Which pressure gives the wanted Drude plasma energy for NiSi2 (fluorite)

The Drude plasma energy of NiSi2 (fluorite) should come to 5.44 eV, within 0.01 eV. The question is which pressure achieves this. Runs with PBE in VASP are used to find out. The search is limited to 0, 4, 8, 12 and 16 GPa. Runs cannot be made at any other setting.

The first run is at 0 GPa. It gives 5.71 eV. The first run used the setting at one end of the range. Its value was too high. Only settings on one side remain. The next run uses 4 GPa. It gives 5.62 eV. A linear estimate from the last two runs points to about 12.0 GPa. The closest setting that can be used is 12 GPa. The result there is 5.48 eV. A straight line through the last two runs reaches the target at about 14.3 GPa. The nearest available setting is 16 GPa. It gives 5.44 eV. This is within the tolerance. The search ends.

The following table gathers every run from the text. Each appears in the order it was made.

<table>
<tr><th>pressure (GPa)</th><th>Drude plasma energy (eV)</th></tr>
<tr><td>0</td><td>5.71</td></tr>
<tr><td>4</td><td>5.62</td></tr>
<tr><td>12</td><td>5.48</td></tr>
<tr><td>16</td><td>5.44</td></tr>
</table>